The minimum direct gap of Si2N2O (Cmc2_1) as a function of strain along [100] under uniaxial stress, and where it meets the target

The question is at which strain along [100] under uniaxial stress the minimum direct gap of Si2N2O (Cmc2_1) reaches 8.05 eV, to within 0.03 eV. We answer it by calculation with GLLB-SC in GPAW. The crystal structures were relaxed beforehand with LDA. It is worth stating the constraint explicitly: the only settings available for runs are -2.4, -1.2, 0, +1.2 and +2.4 %.

We begin at 0 % and obtain 8.18 eV. The value is above the target. With a single point the direction is not yet known, so a second run follows at -1.2 %. It gives 8.30 eV. A straight line through the last two runs reaches the target at about +1.3 %. The nearest available setting is +1.2 %, and it gives 8.04 eV. That lies within the tolerance of the target, so the search ends here.